We sought the biaxial strain in the (010) plane at which the mean nearest-neighbour distance of MgCd5S6 (Cm) reaches 2.5041 Å, within 0.0020 Å. The mean nearest-neighbour distance was calculated with BEEF-vdW in VASP 6.6.1. Only -3.6, -2.4, -1.2 and 0 % are available as settings for the runs.

The first run, at -2.4 %, gives 2.5122 Å. It is known that stretching a crystal usually moves its atoms apart. The result so far was too high, so the next setting was -3.6 %. This gave 2.5032 Å.

The target was 2.5041 Å, and this result is within the tolerance. The search ended after two runs. From interpolation between the runs, we estimate that 2.5041 Å is met exactly at about -3.48 %.